Search among crystals of space group I4/mmm for a crystal with a given c-axis product of resistivity and mean free path

Candidates from 9 crystals of space group I4/mmm are calculated one by one with PBE in GPAW 26.7.0 until one has a c-axis product of resistivity and mean free path of 8.0 ×10⁻¹⁶ Ω m² within 0.4 ×10⁻¹⁶ Ω m².

The Fermi velocity of each candidate, known from earlier calculations, is listed below.

| candidate | mean Fermi velocity (×10⁵ m/s) |
|---|---|
| Pd2Si | 7.143 |
| Al3Ni | 6.760 |
| WMo2 | 6.910 |
| Pt2Si | 10.416 |
| Hf2Zn | 3.891 |
| YAg2 | 5.588 |
| ZrGa3 | 7.182 |
| TaNi2 | 4.100 |
| TaAs2 | 8.673 |

Previous results for crystals of space group I4/mmm link a higher Fermi velocity mostly to a smaller c-axis product of resistivity and mean free path, and the choice is based on this. The first candidate, YAg2, gives 17.7 ×10⁻¹⁶ Ω m². A higher Fermi velocity should lower the result, so TaAs2 (8.673 ×10⁵ m/s) is calculated next, giving 7.9 ×10⁻¹⁶ Ω m². This result is within tolerance of the target, so this is the crystal sought.